## Finding a crystal with the wanted ionisation energy among films with (100) faces

This search covers 10 films with (100) faces. The goal is an ionisation energy of 7.1 eV within 0.1 eV, and we calculate candidates one at a time using PBE in GPAW. All calculations start from structures relaxed with PBEsol. The table below lists the band gap for each candidate, taken from earlier calculations.

| candidate | crystal structure | film | band gap (eV) |
|---|---|---|---|
| Ga3Bi2P(100) | Imm2 | 8.5 Å | 0.6 |
| TiWO4(100) | Imm2 | 4.0 Å | 0.4 |
| BAsO4(100) | I-4 | 9.0 Å | 3.2 |
| ZnO(100) | P4_2/mnm | 11.0 Å | 1.0 |
| AlGaO3(100) | C2/m | 11.8 Å | 3.3 |
| In3SbAsP(100) | Imm2 | 10.9 Å | 0.5 |
| GaInO3(100) | C2/m | 6.4 Å | 2.0 |
| GaCu2BS4(100) | I-4 | 12.7 Å | 1.2 |
| MgZnO2(100) | Pmn2_1 | 9.8 Å | 2.2 |
| Si5Ge(100) | I-4m2 | 3.9 Å, H-capped | 2.2 |

Among films with (100) faces, a larger band gap has mostly gone with a higher ionisation energy in earlier results. We use that to guide the choice.

1. First up is GaCu2BS4(100), with an ionisation energy of 5.5 eV.
2. Below the target. MgZnO2(100) has a larger band gap, 2.2 eV, and gives 5.7 eV.
3. That is too low, so a crystal with a larger band gap is next: AlGaO3(100), whose band gap is 3.3 eV. It gives 7.1 eV.

That fits the target of 7.1 eV, so this crystal is the answer.